At what strain along [001] under uniaxial stress is the volume per atom of Si4Ge3SnC2 (Cm) equal to 18.051 Å³, within 0.020 Å³? We answer with GFN1-xTB runs in tblite. Only the settings -2, -1, 0, +1 and +2 % can be used for runs.

Run 1, at 0 %, gives 18.108 Å³. Because stretching a crystal usually gives it more volume, a result that is too high calls for -2 % next. It gives 17.931 Å³. A linear estimate gives about -0.6 %. The nearest setting that can be run is -1 %. It gives 18.018 Å³. The target 18.051 Å³ falls between the results for the adjacent settings -1 % and 0 %, and neither lies within the tolerance. The closest result is 18.018 Å³, for -1 %. A linear estimate gives about -0.6 %.